You vary the pressure for TiSnPb2O6 (Pmm2) until its minimum direct gap comes to 3.46 eV within 0.02 eV. The calculations run in VASP with HSEsol. The crystal structures were relaxed with PBEsol before these calculations. Only the settings 0, 2, 4, 6 and 8 GPa are available for runs.

At 8 GPa, the first calculation yields 3.68 eV. The first value is too high, and the setting behind it already lies at the edge of the range. The remaining candidates all lie on one side, and 4 GPa comes next. It yields 3.55 eV. Drawing a straight line through the last two results puts the target near 1.2 GPa. The run at 2 GPa, the nearest setting, gives 3.46 eV. With this result the search is complete.

For reference, the table below repeats each run from this section in the order in which it was performed.

```
pressure (GPa)	minimum direct gap (eV)
8	3.68
4	3.55
2	3.46
```